How the pressure controls the effective hole mass of Al3B4N7 (Cm)

We want to know the pressure for which the effective hole mass of Al3B4N7 (Cm) comes to 1.108 mₑ within 0.010 mₑ. Calculations with r2SCAN+rVV10, carried out in the unnamed code, will tell us. The calculations in this exercise can only be run at the following settings: 0, 2, 4, 6 and 8 GPa.

As a starting point we take 0 GPa, and the result is 1.297 mₑ. Since the first run already sat at an end of the range and came out too high, the search can only move the other way. 2 GPa gives 1.210 mₑ. If we draw a straight line through the two most recent results, it meets the target near 4.3 GPa. We therefore run at 4 GPa, the closest setting we can use, and get 1.152 mₑ. The linear estimate based on the last two runs is about 5.5 GPa. Since 6 GPa is the nearest setting we have, we run there and find 1.107 mₑ. The result is within the accepted tolerance, so we can stop.